Goal: a maximum zone-centre phonon frequency without LO shift of 580 cm⁻¹, within 20 cm⁻¹. Candidates: 12 crystals that contain tungsten. Method: SevenNet-0 in SevenNet 0.13.0, one candidate per run.

From earlier calculations, the mean nearest-neighbour distance of each candidate is known:

```
candidate,structure,mean nearest-neighbour distance (Å)
TiV2WO8,Pm,1.920
NbW2CN2,Cm,2.177
WSiC2,P6_3mc,1.918
W4N3,I4/mmm,2.130
TiWSi2Ge2,F222,2.591
Zr3WSi2Ge2,Pm,2.616
Co2W2CS,Pmn2_1,2.046
AlCo2W,P4/mmm,2.520
NbW2Mo,P2/m,2.748
WSiC2,Cm,1.912
HfVWC2,R3m,2.139
AlWB3,Cm,2.021
```

For crystals that contain tungsten, a larger mean nearest-neighbour distance mostly means a lower maximum zone-centre phonon frequency without LO shift. We use this to choose the next candidate.

We calculate HfVWC2 first. It gives 646 cm⁻¹.

Too high. We move to a larger mean nearest-neighbour distance and pick NbW2CN2, whose mean nearest-neighbour distance is 2.177 Å. This gives 591 cm⁻¹.

That matches the target. The search stops here.